Which of 10 crystals of space group F-43m that contain palladium reaches an elastic constant C11 of 55.45 GPa, within 4.00 GPa, is settled by calculation. With MACE-MPA-0 in MACE 0.3.16, the candidates are treated one at a time.

The table below lists the mean nearest-neighbour distance of each candidate, as known from earlier calculations.

```
candidate  mean nearest-neighbour distance (Å)
TaPd5                                   2.7338
Ni2PdSn                                 2.6491
Mn2PdPt                                 2.6947
CuAgPdSn                                2.7952
MnFePdSi                                2.5437
InFeAgPd                                2.7955
InAgAuPd                                2.8629
LiMgPdSn                                2.8192
InCuAgPd                                2.7842
Mg2InPd                                 2.8890
```

The choice is guided by what earlier results show for crystals of space group F-43m that contain palladium: a larger mean nearest-neighbour distance usually comes with a lower elastic constant C11. The first candidate is InFeAgPd, whose elastic constant C11 comes out as 112.27 GPa. The result lies above the target. We therefore turn to a crystal with a larger mean nearest-neighbour distance, namely Mg2InPd (2.8890 Å), and obtain 58.22 GPa. Since the result is within the tolerance, the search has found its crystal.